### V2CN (P4/mmm): solving for the thickness of a film with (110) faces at a wanted work function

For V2CN (P4/mmm), I searched for the thickness of a film with (110) faces that gives a work function of 4.13 eV within 0.02 eV, using r2SCAN in VASP. Structures were not relaxed at this level but taken from a PBE relaxation. The setting can only take the values 4.1, 6.2, 8.3 and 10.3 Å.

At 4.1 Å the result is 3.67 eV. Too low at the extreme setting means the remaining settings are all on one side. The next run uses 8.3 Å and returns 3.97 eV. Not far enough yet, so further along at 10.3 Å. Result: 4.12 eV. That is close enough to 4.13 eV to be within the tolerance, so no further runs are needed.